We want to find the share of La replaced by Lu at which La3YO6 (Pm) has a mean nearest-neighbour distance of 2.260 Å, give or take 0.007 Å. To find it, we run PBEsol in CP2K. We can only run the calculation at a fixed set of settings, namely 0, 33.3, 66.7 and 100 %.

So first we try 66.7 %. That gives 2.224 Å. The result is too low. To find out which direction helps, we make a second run at 0 %, which comes out at 2.339 Å.

Using a straight line through the two latest runs, we'd expect the target at about 46 %. We run the nearest setting, 33.3 %, and get 2.258 Å. This result is within the tolerance, which ends the search.